Using PBEsol+D3 in SIESTA, we search for the number of layers that gives GaS (P6_3/mmc) a minimum direct gap of 2.203 eV, within 0.050 eV. The geometries were not relaxed in this step, but earlier with PBE+D3(BJ). The settings available for the runs were 1, 2, 3 and 4 layers, and no others.

Our first run is at 3 layers, and it comes out at 1.964 eV. The value is below the target. With only one run we cannot tell which direction helps, so we try 2 layers as well, which gives 2.199 eV. The result is within the tolerance, so the search is complete after two runs in total.